This search goes through 14 crystals of space group P-3m1 to find a maximum atomic spin moment of 1.27 μB, within 0.03 μB. We calculate the maximum atomic spin moment with PBE+D3(BJ) in GPAW 26.7.0 for one crystal at a time.

The following table collects the volume per atom of the candidates, as earlier calculations give it.

```json
[
  {"candidate": "Hf3V2Te10", "volume per atom (Å³)": 26.374},
  {"candidate": "VSn3Se4S4", "volume per atom (Å³)": 22.410},
  {"candidate": "VReS4", "volume per atom (Å³)": 16.448},
  {"candidate": "VSeS", "volume per atom (Å³)": 18.005},
  {"candidate": "VTeSe", "volume per atom (Å³)": 21.694},
  {"candidate": "VWS4", "volume per atom (Å³)": 16.959},
  {"candidate": "ZrVO4", "volume per atom (Å³)": 12.649},
  {"candidate": "NbReS4", "volume per atom (Å³)": 17.900},
  {"candidate": "VPt3Se8", "volume per atom (Å³)": 19.970},
  {"candidate": "Zr2VSnSe8", "volume per atom (Å³)": 23.190},
  {"candidate": "Ga2NiS4", "volume per atom (Å³)": 19.392},
  {"candidate": "VPtSe4", "volume per atom (Å³)": 20.024},
  {"candidate": "VTeS", "volume per atom (Å³)": 20.226},
  {"candidate": "VMoS4", "volume per atom (Å³)": 16.896}
]
```

Earlier results for crystals of space group P-3m1 guide the search. In these crystals, the maximum atomic spin moment is mostly larger when the volume per atom is larger.

We begin with ZrVO4 and obtain 1.10 μB. The value falls short, so the search moves to a larger volume per atom. VReS4, at 16.448 Å³, returns 0.53 μB. The value for VReS4 moves the wrong way. Clearly the volume per atom is not all that counts. Since the value is too low, we choose Zr2VSnSe8, with a larger volume per atom of 23.190 Å³. The calculation gives 1.31 μB. A linear estimate from the last two results points to a volume per atom near 22.844 Å³. The closest remaining candidate is VSn3Se4S4 (22.410 Å³), which yields 1.29 μB. After four runs, VSn3Se4S4 gives 1.29 μB and meets the target of 1.27 μB.